We search for the pressure that brings the lattice parameter a of CsCuCl3 (P6_3/mmc) to 7.13 Å ± 0.02 Å. All runs use SevenNet-0 in SevenNet. The choice of setting is limited to 0, 1, 2 and 3 GPa.

At 0 GPa, the first run gives 7.30 Å.

The value so far is too high. Since pressure usually shortens the lattice parameters, the next setting is 1 GPa. It gives 7.13 Å. This lies within the tolerance. The search stops here, after two runs.